We're looking through 8 crystals with the fcc structure for a Debye temperature of 335.89 K, with a tolerance of 10.00 K. The Debye temperature of each candidate is calculated with MACE-MPA-0 in MACE as we go. So we start from what earlier calculations give for the volume per atom of each candidate:

```json
[
  {"candidate": "Ca", "volume per atom (Å³)": 42.62},
  {"candidate": "Co", "volume per atom (Å³)": 10.90},
  {"candidate": "Fe", "volume per atom (Å³)": 10.30},
  {"candidate": "La", "volume per atom (Å³)": 36.81},
  {"candidate": "Ac", "volume per atom (Å³)": 45.16},
  {"candidate": "Ni", "volume per atom (Å³)": 10.92},
  {"candidate": "Mg", "volume per atom (Å³)": 22.91},
  {"candidate": "Ru", "volume per atom (Å³)": 14.04}
]
```

We can lean on earlier results here. For crystals with the fcc structure, a larger volume per atom mostly comes with a lower Debye temperature.

The search opens with Ni, with a Debye temperature of 489.32 K. That is too high, so a crystal with a larger volume per atom comes next: Mg, with a volume per atom of 22.91 Å³. It gives 338.04 K. That matches 335.89 K, so the search ends here after two runs.